Which biaxial strain in the (110) plane gives FeCo (CsCl type) a volume per atom of 11.328 Å³, within 0.030 Å³? Runs with PBEsol in GPAW 26.7.0 are used to find it. Runs are available only at 0, +1.5, +3 and +4.5 %.

Run one is at 0 % and gives 11.107 Å³. The last result was too low. The next setting was chosen on the side indicated by a known effect. That effect is that stretching a crystal usually gives it more volume. With +1.5 %, the value is 11.322 Å³. This is within the tolerance of the target, so the search stops.